We look for a minimum direct gap of 0.63 eV, within 0.09 eV, among 15 crystals of four elements. Each candidate gets its own PBE calculation in GPAW 26.7.0. Below are the candidates with their volume per atom, taken from earlier calculations.

| candidate | volume per atom (Å³) |
|---|---|
| Zn2CdTeSe2 (P3m1) | 27.5 |
| SrCaTi2O6 (Fm-3m) | 12.0 |
| Sr2NiTeO6 (Immm) | 14.9 |
| Na3Li2Ag3Se4 (Cm) | 24.2 |
| CsRbPb2Br6 (P4/mmm) | 43.1 |
| Zn2BeTeS2 (Imm2) | 20.9 |
| CaMgZn2O4 (P-42m) | 13.5 |
| RbKCd2F6 (Fm-3m) | 17.9 |
| Al2Ga2AsP3 (Pm) | 21.7 |
| AlGa2As2P (I-4m2) | 22.9 |
| Zn6Te2SeS3 (P31m) | 23.6 |
| Al2GeSnO6 (R3) | 10.7 |
| NaSnBr2Cl (P4/mmm) | 37.7 |
| AlBSbAs (P3m1) | 21.1 |
| MgZrAl2O6 (P4/mmm) | 9.8 |

Among crystals of four elements, those with a larger volume per atom mostly have a smaller minimum direct gap. We use this trend to choose the next candidate.

We start with Al2GeSnO6, which gives 1.98 eV. Since the result is too high, the next choice is Zn2CdTeSe2, with a larger volume per atom of 27.5 Å³. The calculation gives 0.50 eV. Drawing a straight line through the last two points gives a volume per atom near 26.0 Å³. Na3Li2Ag3Se4, at 24.2 Å³, is the nearest remaining choice. It yields 0.41 eV. The result for Na3Li2Ag3Se4 moved away from the target, against the rule of thumb. So the volume per atom is not all that counts. The search continues. Since the result is too low, the next choice is Al2Ga2AsP3, with a smaller volume per atom of 21.7 Å³. The calculation gives 1.38 eV. A straight line through the two latest results hits the target at a volume per atom of roughly 23.6 Å³. The best match left is Zn6Te2SeS3 with 23.6 Å³. Its value is 0.68 eV. Its result lies within the tolerance of the target value, 0.63 eV. This crystal is the one sought.